# ZrSeS (P3m1): finding the biaxial strain in the (0001) plane that gives a chosen density

The question here is at which biaxial strain in the (0001) plane the density of ZrSeS (P3m1) reaches 4.710 g/cm³, within 0.010 g/cm³. We answer it with rev-vdW-DF2 calculations in VASP. The available settings for this search are 0, +1, +2 and +3 %, so the answer has to be taken from these alone.

The first run, at +3 %, gives 4.502 g/cm³. With the value too low, the choice of the next setting follows from the fact that stretching a crystal usually lowers its density. Accordingly, +2 % is tried next, and it yields 4.567 g/cm³. Based on a linear estimate through the last two runs, the target should lie at about −0.2 %. At 0 %, the nearest available setting, the result is 4.708 g/cm³. This is within the tolerance, and the search ends with three runs in total.

All runs discussed so far are summarized in the following table, listed in the sequence in which they were carried out.

| strain (%) | density (g/cm³) |
|---|---|
| 3 | 4.502 |
| 2 | 4.567 |
| 0 | 4.708 |